# Selection of a crystal with a prescribed effective electron mass from single layers

Out of 15 single layers, the search looks for one with an effective electron mass of 0.535 mₑ ± 0.080 mₑ. Each candidate is calculated in turn with PBEsol in GPAW. All calculations start from structures previously relaxed with r2SCAN. The table below lists, for each candidate, the minimum direct gap obtained in earlier calculations.

```json
[
  {"candidate": "ZnI2", "minimum direct gap (eV)": 2.486},
  {"candidate": "CdI2", "minimum direct gap (eV)": 2.823},
  {"candidate": "MgSn3O4", "minimum direct gap (eV)": 2.743},
  {"candidate": "CdSn3O4", "minimum direct gap (eV)": 1.453},
  {"candidate": "SnPHO3", "minimum direct gap (eV)": 4.257},
  {"candidate": "InBi2SbTe6", "minimum direct gap (eV)": 0.887},
  {"candidate": "Ga3Se2S", "minimum direct gap (eV)": 2.162},
  {"candidate": "ZnSn3O4", "minimum direct gap (eV)": 2.721},
  {"candidate": "In3Se2S", "minimum direct gap (eV)": 1.608},
  {"candidate": "ScBiSb2Se6", "minimum direct gap (eV)": 1.369},
  {"candidate": "BiSbSe3", "minimum direct gap (eV)": 1.069},
  {"candidate": "BiSbS3", "minimum direct gap (eV)": 1.268},
  {"candidate": "ScBiSb2S6", "minimum direct gap (eV)": 1.544},
  {"candidate": "BiSbTe3", "minimum direct gap (eV)": 1.058},
  {"candidate": "MgI2", "minimum direct gap (eV)": 4.242}
]
```

For single layers, earlier results indicate that minimum direct gap and effective electron mass mostly rise together. Candidates with a larger minimum direct gap are therefore expected to have a larger effective electron mass. Calculated first, BiSbS3 has an effective electron mass of 0.199 mₑ. Too low, so the search moves to a larger minimum direct gap. ScBiSb2S6, with 1.544 eV, gives 0.277 mₑ. A straight line through the last two results puts the target at a minimum direct gap of about 2.457 eV. Of the remaining candidates, ZnI2 comes nearest (2.486 eV) and gives 0.486 mₑ. As the result falls within the tolerance, this crystal is the one the search was for.